The task is to determine the pressure that brings the volume per atom of LaYAl2O6 (Imm2) to 10.360 Å³ within 0.030 Å³. All runs use PBEsol in Quantum ESPRESSO 7.5. Calculations can be carried out for 0, 3, 6, 9 and 12 GPa only, and at no other setting.

At 12 GPa, the first result is 9.950 Å³. The current value is too low. Since pressure lowers the volume per atom, the next run uses 6 GPa. It gives 10.207 Å³.

The last two runs, joined by a straight line, give an estimate of about 2.4 GPa. The next run is at 3 GPa, the nearest setting available, and gives 10.349 Å³. This satisfies the tolerance, so no further runs are needed. Total: three runs.